## Selecting from crystals that contain tantalum by mean nearest-neighbour distance

Among 10 crystals that contain tantalum, we look for a mean nearest-neighbour distance of 2.87 Å, allowing a tolerance of 0.03 Å. The mean nearest-neighbour distance is computed with PET-OMat-S in UPET, one candidate at a time. As a guide, the known values of the mean atomic mass are listed below for each candidate.

```
candidate	structure	mean atomic mass (u)
Zr3Ta3Sn4	Amm2	129.14
TaNbP2	Pmm2	83.95
MgTaHg6	P-6m2	176.10
Ta2NbCrP4	Pmm2	78.84
TaBiO4	P-4m2	75.65
TaCu3S4	P-43m	62.48
TaNbV	Imma	108.27
Li2TaSbO6	P4/m	41.26
Ta3Mo5	Im-3m	127.82
TaNbV2O8	Immm	41.98
```

Earlier results for crystals that contain tantalum show a tendency for the mean nearest-neighbour distance to be larger when the mean atomic mass is higher. This is used to guide the selection.

Starting with Li2TaSbO6, we obtain a mean nearest-neighbour distance of 2.06 Å. This is too low, so a crystal with a higher mean atomic mass comes next: Zr3Ta3Sn4, whose mean atomic mass is 129.14 u. It gives 2.86 Å. With this result, the crystal sought has been found, after two runs in total.